Finding the biaxial strain in the (001) plane that gives RbTl2Bi (Heusler) a desired Fermi velocity

Calculations with PBE in VASP 6.6.1 are used to determine the biaxial strain in the (001) plane at which RbTl2Bi (Heusler) reaches a Fermi velocity of 5.49 ×10⁵ m/s, allowing a deviation of 0.01 ×10⁵ m/s. Calculations are available only at -0.8, 0, +0.8 and +1.6 %, so the answer can be given only in terms of these settings.

The first setting tried is 0 %, which gives 5.56 ×10⁵ m/s. The value lies above the target, but one run alone cannot show which way to go, and a second run at +0.8 % therefore follows. It gives 5.50 ×10⁵ m/s. This lies within the tolerance of the target, and the search therefore ends here.